A search over biaxial strain in the (0001) plane for the wanted band gap of MgZnO2 (P-6m2)

Here is the question. At which biaxial strain in the (0001) plane does the band gap of MgZnO2 (P-6m2) reach 1.366 eV, within 0.020 eV? We answer it with WC calculations in Elk 10.4.9. All structures had already been relaxed with PBEsol. The values here were calculated on those structures. There are runs at -2, -1, 0, +1 and +2 %. Those are the only settings we can use.

The search begins at +1 %, which gives 1.109 eV.

The value is below the target. We do not yet know the direction, so the next run is at +2 %. That gives 1.040 eV.

Draw a straight line through the last two runs. It hits the target at about −2.7 %. The nearest setting we can use is −2 %, and it gives 1.373 eV.

This is close enough to 1.366 eV. We are done, after three runs.